### Choosing the thickness of a film with (001) faces to tune the mean nearest-neighbour distance of Zr2Ti3N5 (C2/m)

At which thickness of a film with (001) faces does the mean nearest-neighbour distance of Zr2Ti3N5 (C2/m) reach 2.0527 Å, within 0.0020 Å? Calculations with PBEsol in Quantum ESPRESSO 7.5 answer this. Runs are available only at 4.9, 9.8, 14.6 and 19.5 Å.

At 4.9 Å, the starting value is 2.0434 Å.

With the first run at an extreme setting and its value too low, the search can only continue to one side. 9.8 Å gives 2.0524 Å. That matches 2.0527 Å within tolerance, so the search stops here, after two runs.